Finding the thickness of a film with (100) faces at which SnO2 (P4_2/mnm) reaches a target electron affinity

To find the thickness of a film with (100) faces at which the electron affinity of SnO2 (P4_2/mnm) is 6.50 eV, within 0.02 eV, I ran a series of calculations with r2SCAN in VASP 6.6.1. For the structures, I took the ones previously relaxed with PBEsol. The settings open to us are 4.8, 7.2, 9.5 and 11.9 Å, and no other values can be run.

The first setting was 4.8 Å, with a result of 6.17 eV. With the first run at the very end of the range and its value too low, there was just one direction left to go. 9.5 Å came next and gave 6.41 eV. The value moved toward the target without reaching it, so the next run was at 11.9 Å, further in the same direction, and came out at 6.50 eV. Since this lies within the tolerance, the search was complete after three runs.

Below is the full list of those runs, kept in the order in which they were made.

```
thickness (Å),electron affinity (eV)
4.8,6.17
9.5,6.41
11.9,6.50
```